The runs below search 11 crystals that contain indium for one with a maximum zone-centre phonon frequency without LO shift of 303 cm⁻¹, within 10 cm⁻¹. Candidates are taken in turn, and each is calculated with PET-MAD-S 1.6 in UPET 0.3.1. Values of the mean nearest-neighbour distance for all candidates, taken from earlier calculations, appear in the following table.

```
candidate            mean nearest-neighbour distance (Å)
AlInHgTe2S2 (C2)                                   2.456
ScInN2 (Pmmn)                                      2.252
Sc2InN3 (Immm)                                     2.243
InAlSb2 (P-4m2)                                    2.721
Ti3InN4 (Pm-3m)                                    2.180
Al3In3Sb4As2 (P3m1)                                2.618
GaIn3S4 (I-42m)                                    2.546
InAsS2 (P-6m2)                                     2.593
AlIn4As3P2 (I-4m2)                                 2.544
GaInTe2H2 (Pmm2)                                   2.241
YSc4InN6 (P2/m)                                    2.267
```

The choice of candidates followed a trend seen in earlier results for crystals that contain indium, where a larger mean nearest-neighbour distance mostly comes with a lower maximum zone-centre phonon frequency without LO shift. A first calculation, for AlIn4As3P2, returns 363 cm⁻¹. The result is too high. A crystal with a larger mean nearest-neighbour distance is chosen next, namely InAsS2, with 2.593 Å, and the calculation gives 334 cm⁻¹. The last two results, joined by a straight line, point to a mean nearest-neighbour distance of about 2.645 Å. Since Al3In3Sb4As2 comes nearest among those left, with 2.618 Å, it is calculated next and gives 354 cm⁻¹. With Al3In3Sb4As2, the result moved the wrong way despite the rule of thumb, so other factors besides the mean nearest-neighbour distance play a part. The search is continued. Since the value lies above the target, the search moves to a larger mean nearest-neighbour distance and takes InAlSb2 (2.721 Å), which yields 307 cm⁻¹. This crystal is therefore the one the search was looking for, found after four runs.